Find the pressure for which the band gap of CdSe (wurtzite) is 1.36 eV, to within 0.01 eV. The band gap comes from r2SCAN calculations in VASP. The geometries come from an earlier relaxation with LDA, not from the method used for the values. The available settings are 0, 2, 4 and 6 GPa. There are no runs at any other setting.

We start at 0 GPa. That gives 1.23 eV. We started at one end of the settings and landed too low. So the search continues on the only side left, with 2 GPa, giving 1.30 eV. A linear estimate from the last two runs gives about 3.7 GPa. The closest available setting is 4 GPa, and it gives 1.36 eV. Inside the tolerance. The search finishes after three runs.

Here are all the runs from above, in the order they were done.

\begin{tabular}{lr}
\hline
pressure (GPa) & band gap (eV) \\
\hline
0 & 1.23 \\
2 & 1.30 \\
4 & 1.36 \\
\hline
\end{tabular}